Among 13 crystals that contain nitrogen, I searched for one with a formation energy of -1.50 eV/atom, to within 0.06 eV/atom, calculating candidates one by one with PBEsol in VASP.

The volume per atom of each candidate is known from earlier calculations:

| candidate | structure | volume per atom (Å³) |
|---|---|---|
| YSc5GaN7 | Cm | 11.5 |
| Zr7WN8 | P-3m1 | 11.9 |
| GaB2SbN2 | Cm | 14.9 |
| Si2Ge3SnN8 | C2 | 11.3 |
| YSc2AlN4 | P2/m | 11.4 |
| ZrNb2N3 | P4/mmm | 10.9 |
| GaIn3N4 | P3m1 | 14.5 |
| AlTlPN | R3m | 17.1 |
| TiNb2N3 | P-3m1 | 10.1 |
| AlIn5N6 | R3 | 14.5 |
| Ga3AlN4 | P3m1 | 11.1 |
| ScIn2N3 | Cmc2_1 | 15.0 |
| TiSn2N2O | I4/mmm | 13.3 |

Earlier results for crystals that contain nitrogen show that those with a larger volume per atom mostly have a higher formation energy. I use this to guide the choice.

I start with Si2Ge3SnN8, which gives -0.41 eV/atom.

Too high, so I move to a smaller volume per atom and pick ZrNb2N3 (10.9 Å³). The result is -1.45 eV/atom.

This crystal meets the target within the tolerance, and I stopped after two runs.